Among 14 single layers, we look for one whose electron affinity equals 5.27 eV, within 0.07 eV, calculating one candidate after another with LDA in GPAW. A relaxation with PBE precedes these calculations and supplies the crystal structures.

The table below collects the band gap of the candidates from earlier calculations.

```json
[
  {"candidate": "Nb2WMoS8", "band gap (eV)": 0.00},
  {"candidate": "ZrHfTiS6", "band gap (eV)": 0.61},
  {"candidate": "Bi6Te6Se2S", "band gap (eV)": 0.77},
  {"candidate": "MnCu2Br6", "band gap (eV)": 0.16},
  {"candidate": "Bi2Te2S", "band gap (eV)": 0.82},
  {"candidate": "Hf4Se5S3", "band gap (eV)": 0.53},
  {"candidate": "SiGeSn2Se6S2", "band gap (eV)": 0.30},
  {"candidate": "SnO", "band gap (eV)": 2.84},
  {"candidate": "Bi5SbS9", "band gap (eV)": 0.77},
  {"candidate": "ZrS2", "band gap (eV)": 1.08},
  {"candidate": "NbReS4", "band gap (eV)": 1.20},
  {"candidate": "BiSbI6", "band gap (eV)": 2.26},
  {"candidate": "CaBiS2F", "band gap (eV)": 0.79},
  {"candidate": "NbReWS6", "band gap (eV)": 1.26}
]
```

For single layers, earlier results indicate that the band gap and the electron affinity mostly move in opposite directions. The search therefore picks candidates by their band gap. The first candidate is Bi5SbS9, with an electron affinity of 5.64 eV. Too high, so we turn to ZrS2, whose band gap of 1.08 eV is larger. It gives 5.55 eV. Joining the last two results by a straight line gives a band gap of roughly 2.04 eV. We take BiSbI6 (2.26 eV), the nearest candidate left, and obtain 4.06 eV. We next calculate NbReWS6, whose band gap of 1.26 eV lies nearest to the estimate of about 1.30 eV from a straight line through the last two results. It gives 4.72 eV. Too low, so we turn to NbReS4, whose band gap of 1.20 eV is smaller. It gives 4.77 eV. The search ends here without a match. The results so far and the search rule place the wanted crystal at band gap between 1.08 eV and 1.20 eV, but none of the untried candidates falls in that range. The closest result is that of ZrS2, at 5.55 eV.